We need the pressure that brings the lattice parameter a of Ba2Hf2Te3Se3 (P-6m2) to 7.3657 Å, within 0.0100 Å. Runs are made with PBE in VASP. The calculations cover 0, 1, 2, 3 and 4 GPa. No other settings are available.

First run, at 0 GPa: 7.5651 Å. The value so far is too high. Since pressure usually shortens the lattice parameters, the next setting is 2 GPa. It gives 7.4238 Å.

A straight line through the last two runs reaches the target at about 2.8 GPa. The nearest available setting is 3 GPa. It gives 7.3684 Å. That meets the target of 7.3657 Å within the tolerance. No further runs are needed.